We search among 11 films with (11-20) faces that contain bromine for one with an electron affinity of 4.2 eV. A difference of 0.1 eV is allowed. Each candidate is calculated in turn with PBEsol in GPAW 26.7.0.

Below is the band gap of each candidate, as found in earlier calculations.

```json
[
  {"candidate": "K2BrCl(11-20)", "crystal structure": "R-3m", "film": "4.5 Å", "band gap (eV)": 4.347},
  {"candidate": "Ag2BrCl(11-20)", "crystal structure": "R-3m", "film": "5.9 Å", "band gap (eV)": 0.580},
  {"candidate": "CaCdAsBr(11-20)", "crystal structure": "P-6m2", "film": "9.6 Å", "band gap (eV)": 1.501},
  {"candidate": "Cs2BrCl(11-20)", "crystal structure": "R-3m", "film": "5.0 Å", "band gap (eV)": 4.272},
  {"candidate": "LiCrPBr(11-20)", "crystal structure": "P3m1", "film": "7.0 Å", "band gap (eV)": 0.176},
  {"candidate": "Sn2SbBr(11-20)", "crystal structure": "P-6m2", "film": "4.3 Å", "band gap (eV)": 0.298},
  {"candidate": "NaAgBrCl(11-20)", "crystal structure": "R3m", "film": "4.1 Å", "band gap (eV)": 2.690},
  {"candidate": "CsBiBrF5(11-20)", "crystal structure": "–", "film": "8 Å, Br at the surface", "band gap (eV)": 1.949},
  {"candidate": "Cs2NaBr3(11-20)", "crystal structure": "P-3m1", "film": "9.5 Å", "band gap (eV)": 3.871},
  {"candidate": "Tl3IBr2(11-20)", "crystal structure": "P-6m2", "film": "4.5 Å", "band gap (eV)": 2.574},
  {"candidate": "Na3I2Br(11-20)", "crystal structure": "P-6m2", "film": "4.3 Å", "band gap (eV)": 4.117}
]
```

Earlier results for films with (11-20) faces that contain bromine show a pattern. Those with a larger band gap mostly have a smaller electron affinity. We use this to choose the next candidate. We begin with CaCdAsBr(11-20) and obtain 3.0 eV. The value is below the target. Next comes LiCrPBr(11-20), whose band gap is smaller at 0.176 eV. The result is 4.4 eV. The straight line through the last two results reaches the target at a band gap of about 0.365 eV, and Sn2SbBr(11-20) (0.298 eV) is closest among those left. It gives 4.2 eV. With this crystal the search is complete.